Among 12 crystals of four elements, one with a formation energy of −0.50 eV/atom within 0.07 eV/atom is sought. The calculations use PBEsol in GPAW 26.7.0, one candidate at a time.

Known values of mean atomic mass for the candidates are collected below.

```
candidate    structure  mean atomic mass (u)
Ge2Sb2Te4Se         Cm                108.68
SiGe2PbO8         P3m1                 42.38
Zn2InCuS4        I-42m                 54.67
Zn2BeHgTe4          C2                106.35
Co2Pt2SiGe3         Pm                 94.25
Ba2TaRuO6       P4/mmm                 65.27
Co2NiPtSi8      I4/mmm                 49.69
Ti3Nb3SiGe2      P-62m                 66.18
AlInFe6C2        Fm-3m                 50.09
Zn4Cu2AuPt        Pmmm                 97.58
NbMn2FeO6           R3                 35.46
Hf2W2PbS6       P4/mmm                102.20
```

For crystals of four elements, earlier results indicate that formation energy is mostly higher where mean atomic mass is higher. The search uses this to pick candidates.

Starting with Zn2BeHgTe4, the calculation gives −0.30 eV/atom. Too high. Next is Zn4Cu2AuPt, whose mean atomic mass of 97.58 u is lower, with a result of −0.24 eV/atom. The result for Zn4Cu2AuPt moved away from the target, against the rule of thumb, so mean atomic mass is not all that counts. The search goes on. Since the result is too high, Co2Pt2SiGe3 is chosen next for its lower mean atomic mass of 94.25 u, and it gives −0.50 eV/atom. Here the result is within the tolerance around the target −0.50 eV/atom, so this is the crystal sought.